**Exercise: the biaxial strain in the (0001) plane that gives NiBr2 (R-3m) a chosen density**

Problem: for NiBr2 (R-3m), which biaxial strain in the (0001) plane brings the density to 5.44 g/cm³ within 0.01 g/cm³? Each trial is a CHGNet 0.3.0+D3(BJ) calculation in the chgnet package. Only the settings 0, +0.8, +1.6 and +2.4 % can be used for runs.

We begin at 0 % and obtain 5.51 g/cm³.
The value is too high. We know that stretching a crystal usually lowers its density, so +1.6 % is the setting to try, and it yields 5.41 g/cm³.
A straight line through the last two runs reaches the target at about +1.12 %. The nearest available setting is +0.8 %, which gives 5.46 g/cm³.
Neither +0.8 % nor +1.6 % is within the tolerance, although 5.44 g/cm³ lies between their results. Of the two, +0.8 % is closer, with 5.46 g/cm³. Straight-line interpolation puts the target at about +1.12 %.